Adjustment of biaxial strain in the (001) plane to reach a target minimum direct gap in GeO2 (rutile)

To establish the biaxial strain in the (001) plane that gives GeO2 (rutile) a minimum direct gap of 1.44 eV, within 0.01 eV, a series of PBEsol calculations is run in VASP 6.6.1. Calculations are available only at 0, +0.5, +1 and +1.5 %.

Initially, a run is made at 0 %. It returns 1.56 eV. A value that is too high at the very edge of the range leaves only one direction open. Accordingly, +1 % is tried next, with a result of 1.47 eV. A straight line through the last two runs reaches the target at about +1.33 %. The nearest available setting lies at +1.5 %, where the result is 1.44 eV. This lies within the tolerance, and no further runs are required.